For Al2GaN3 (P-3m1), we seek the biaxial strain in the (10-10) plane that brings the mean nearest-neighbour distance to 2.040 Å, allowing a deviation of 0.001 Å. The values come from VASP calculations with PBEsol. Calculations are available at 0, +1.2, +2.4 and +3.6 % and at no other settings.

The search opens with a run at 0 %, which gives 2.042 Å. The first run was placed at one end of the range of settings, and its result came out too high. Only settings on one side are left to try, so the search moves to +2.4 %, which gives 2.032 Å. At +1.2 %, between 0 % and +2.4 %, whose results enclose the target, the calculation gives 2.037 Å. Although the results for the neighbouring settings 0 % and +1.2 % enclose the target of 2.040 Å, both remain outside the tolerance. The best of them is 0 %, which gives 2.042 Å. By linear interpolation the target would be reached at about +0.5 %.